The target is an in-plane stress of 1.5 GPa for Zn7Se3S4 (R3m), with a tolerance of 0.3 GPa. The setting to be varied is the biaxial strain in the (0001) plane. All runs use Stillinger-Weber in LAMMPS 22 Jul 2025. Runs are possible at -2.4, -1.2, +1.2 and +2.4 %, and at no other setting.

A first calculation at +2.4 % yields 3.1 GPa. The current value is too high. We recall that more stretching needs more tensile stress. This points to -1.2 % as the next setting, and the calculation gives -1.7 GPa.

A straight line through the last two runs reaches the target at about +1.2 %. The nearest available setting is +1.2 %. It gives 1.6 GPa. This is within the tolerance. No further run is needed.